Among 13 crystals that contain aluminium, one is sought whose effective hole mass equals 0.450 mₑ within 0.070 mₑ. The candidates are calculated one after the other with PBE in the unnamed code. The band gap of each candidate is known from earlier calculations and is listed below.

| candidate | structure | band gap (eV) |
|---|---|---|
| Y2Sc3Al2InN8 | Pmm2 | 0.7 |
| Al4SbAsP2 | R3m | 0.4 |
| AlBSbP | P3m1 | 0.7 |
| YAl2N3 | Immm | 1.4 |
| AlInO3 | P6_3/mmc | 2.2 |
| Al3GaB2N6 | Cm | 3.9 |
| LuSc2AlO6 | R3 | 4.4 |
| LaYAl2O6 | P-3m1 | 3.4 |
| Sc3AlInN5 | R3m | 0.9 |
| AlP | zinc blende | 1.6 |
| Al3SbAs2 | Pm | 0.9 |
| Sr4AlSbO8 | C2/m | 2.5 |
| Al2Ga2SbAs2P | P2 | 0.4 |

Among crystals that contain aluminium, a larger band gap has in earlier results mostly gone with a larger effective hole mass, and the search is guided accordingly.

Starting with Al2Ga2SbAs2P, the calculated effective hole mass is 0.126 mₑ. To raise the result, the search moves to a larger band gap: Sc3AlInN5, with 0.9 eV, gives 0.610 mₑ. As the value exceeds the target, the next candidate should have a smaller band gap. This is Y2Sc3Al2InN8, at 0.7 eV, which gives 0.436 mₑ. This crystal therefore satisfies the condition, and the search ends after three runs.